Calculations with LDA, performed in VASP, are used to determine the share of Se replaced by Te at which BeSe (zinc blende) attains a mean nearest-neighbour distance of 2.3792 Å, to within 0.0200 Å. The set of settings at which calculations were possible is limited to 0, 16.7, 50, 83.3 and 100 %.

The search begins at 83.3 %, where the value obtained is 2.3249 Å. As the value is too low and the direction of change is not yet known, a further calculation is performed at 50 %. It gives 2.2584 Å. The previous step went in the wrong direction. The next run is therefore placed on the opposite side, at 100 %, and yields 2.4121 Å. Between the adjacent settings 83.3 % and 100 % the result passes the target of 2.3792 Å, but neither lies within the tolerance. The nearest result is that of 100 %, namely 2.4121 Å. By linear interpolation, the target would be reached at about 94 %.